At what pressure does the mean nearest-neighbour distance of AuC6 (P6/mmm) reach 1.594 Å, within 0.003 Å? We answer this with calculations using PBEsol in VASP. Only the following settings are available for runs: 0, 3, 6, 9 and 12 GPa.

The first run, at 12 GPa, gives 1.583 Å. At this stage the value is too low. Physics helps with the next step: pressure usually brings the atoms closer together. We therefore choose 6 GPa, which gives 1.605 Å.

The linear estimate from the last two runs is about 9.0 GPa. The nearest setting we can use is 9 GPa, and it yields 1.593 Å. That is within the tolerance, and the search is complete.